The question is which of 10 crystals of space group R3m that contain nitrogen has a Young's modulus of 127.40 GPa, within 6.00 GPa. The Young's modulus is calculated with PBEsol in the unnamed plane-wave code, one candidate at a time. Earlier calculations give the formation energy of each candidate, listed in the table below.

| candidate | formation energy (eV/atom) |
|---|---|
| TiMoN | -0.9058 |
| Al3GaInN5 | -0.9136 |
| Y2ScGaN4 | -1.3922 |
| ZnAlSeN | -0.6027 |
| TaMoCN | -0.5490 |
| YSc3InN5 | -1.5321 |
| TiWN | -0.8267 |
| LiCSN | -0.3357 |
| Y2ScInN4 | -1.3613 |
| Y2ScAlN4 | -1.6220 |

Earlier results for crystals of space group R3m that contain nitrogen show that those with a higher formation energy mostly have a lower Young's modulus, and this guides the choice of candidates.

The first candidate is Y2ScAlN4, with a Young's modulus of 284.70 GPa. The value is too high, which points to a higher formation energy. The next candidate, TiWN at -0.8267 eV/atom, gives 240.20 GPa. This is too high, so a crystal with a higher formation energy is next: LiCSN, with -0.3357 eV/atom. It gives 13.51 GPa. A straight line through the last two results puts the target at a formation energy of about -0.5824 eV/atom. Of the remaining candidates, ZnAlSeN comes nearest with -0.6027 eV/atom and gives 129.09 GPa. This is the crystal that matches 127.40 GPa, found after four runs.